Finding the biaxial strain in the (0001) plane that gives Pd3P2S8 (P-3m1) the volume per atom we want

We want the biaxial strain in the (0001) plane at which the volume per atom of Pd3P2S8 (P-3m1) reaches 21.867 Å³, within 0.020 Å³, and we find it with PBE+D3(BJ) calculations in VASP. The runs are limited to -1.5, -1, -0.5 and 0 %, and nothing in between.

We start at 0 % and get 22.288 Å³. Right now we are too high. Here the physics helps: stretching a crystal usually gives it more volume. That points us to −1 %, which gives 22.009 Å³.

A straight line through our last two results says about −1.51 %. We pick −1.5 %, the setting nearest to it, and get 21.868 Å³. We are within the tolerance now, so we can stop. In total it takes three runs.